Selection from crystals that contain tellurium by minimum direct gap

Which of 11 crystals that contain tellurium has a minimum direct gap of 2.93 eV, within 0.10 eV, is examined here with SCAN+rVV10 in VASP 6.6.1, the minimum direct gap being calculated for one candidate at a time. Values of the mean nearest-neighbour distance are available from earlier calculations for all candidates and are collected in the table below.

| candidate | mean nearest-neighbour distance (Å) |
|---|---|
| SiTe2 (I-42d) | 2.5222 |
| ScSiTe3 (P-31m) | 2.5584 |
| ScRhTe (half-Heusler) | 2.6961 |
| TeO2 (P4_12_12) | 1.8981 |
| Cd2TeSe (I-42d) | 2.6936 |
| Bi2Te3 (R-3m) | 3.1033 |
| Te2C (Pbcn) | 1.9118 |
| Te2C (Cmce) | 1.9162 |
| LiIn3Sb2Te2 (P-4m2) | 2.7762 |
| Te2C (Pa-3) | 1.9117 |
| Cd2HgTe3 (Imm2) | 2.8062 |

Earlier results indicate that, within crystals that contain tellurium, the minimum direct gap mostly falls as the mean nearest-neighbour distance rises: those with a larger mean nearest-neighbour distance have a smaller minimum direct gap. The search was directed on this basis.

1. For Te2C (Cmce), the first crystal calculated, the minimum direct gap comes out as 0.76 eV.
2. The value is too low, and TeO2, having a smaller mean nearest-neighbour distance of 1.8981 Å, is therefore examined. It gives 3.35 eV.
3. This result is too high, so a crystal with a larger mean nearest-neighbour distance is taken next: Te2C (Pbcn), with a mean nearest-neighbour distance of 1.9118 Å. It gives 0.91 eV.
4. This result is too low, so a crystal with a smaller mean nearest-neighbour distance is taken next: Te2C (Pa-3), with a mean nearest-neighbour distance of 1.9117 Å. It gives 1.38 eV.

No further crystal was identified. From the results obtained so far and the rule used to guide the search, the desired crystal is expected to have a mean nearest-neighbour distance between 1.8981 Å and 1.9117 Å, yet none of the remaining candidates falls in this interval. The closest value was found for TeO2, at 3.35 eV.